Goal: find the biaxial strain in the (0001) plane at which the in-plane stress of Ba2HN (R-3m) reaches 0.366 GPa, within 0.090 GPa. Calculations with PBEsol in Quantum ESPRESSO. Runs are possible only at -1, -0.5, +0.5 and +1 %.

Starting at -0.5 %: -0.431 GPa. Current result: too low. Because more stretching needs more tensile stress, +0.5 % is the setting to try next. The run gives 0.421 GPa. This result is close enough to 0.366 GPa, and the search ends.